Task: among 16 crystals that contain indium, locate one whose Debye temperature lies within 20.0 K of 414.4 K. Each candidate gets its own PET-MAD-S 1.6 calculation in UPET.

Earlier calculations give the mean nearest-neighbour distance for each candidate, listed in the table below.

| candidate | structure | mean nearest-neighbour distance (Å) |
|---|---|---|
| In2TeS | Pmn2_1 | 2.63 |
| Ga2InSb2As | Cm | 2.57 |
| In2SbP | P4/mmm | 2.91 |
| Ga2InHg3C3 | P-62m | 2.16 |
| InCuSeS | Pm | 2.38 |
| Ga4In4As3P5 | P1 | 2.44 |
| YAl2InN4 | P2/m | 2.14 |
| YAl3In4N8 | Cm | 2.00 |
| AlGaInP3 | I4mm | 2.44 |
| In3Au7Sn2Bi3 | P3m1 | 2.85 |
| In2BAsP2 | Cm | 2.21 |
| Ga3InAs4 | P-43m | 2.49 |
| AlIn5As4P2 | Pm | 2.55 |
| Ga2InSb3As2P4 | P1 | 2.49 |
| InBP2 | P3m1 | 2.13 |
| Sc3InN4 | Pm-3m | 2.27 |

For crystals that contain indium, earlier results link a larger mean nearest-neighbour distance to a lower Debye temperature in most cases. That guides which candidate comes next.

1. Starting candidate In2BAsP2. Result: 352.7 K.
2. The result lies below the target. Next is InBP2, whose mean nearest-neighbour distance is smaller (2.13 Å), and it yields 423.2 K.

The result meets the target of 414.4 K, so this crystal is the answer.